The number of layers is sought at which SnS2 (CdI2 type) has an ionisation energy of 6.723 eV, to within 0.007 eV. The ionisation energy is calculated with PBE+D3 using Quantum ESPRESSO. Prior to these calculations, the structures were relaxed with PBE+D3(BJ). Calculations are available only at the following settings: 1, 2, 3 and 4 layers.

The search starts at 3 layers, with a result of 6.672 eV.

The result falls short of the target. To establish the direction, a second run is made at 2 layers. It gives 6.727 eV. This meets the target within the tolerance. In total, two runs were needed.